### Determination of the strain along [1-100] under uniaxial stress at which ZrMnO3 (R-3) attains a target transverse strain

The aim was to find the strain along [1-100] under uniaxial stress for which the transverse strain of ZrMnO3 (R-3) equals 0.7 % to within 0.1 %. To this end, PBEsol calculations were run with VASP 6.6.1. For this search, computations are limited to the settings -1.6, -0.8, +0.8 and +1.6 %.

The first run, at +0.8 %, gave -0.3 %. So far the result is too low. It is known that a crystal that is stretched in one direction usually shrinks across it. Accordingly, -1.6 % is chosen as the next setting, and 0.6 % is obtained. The tolerance is met, and the search is concluded with two runs in total.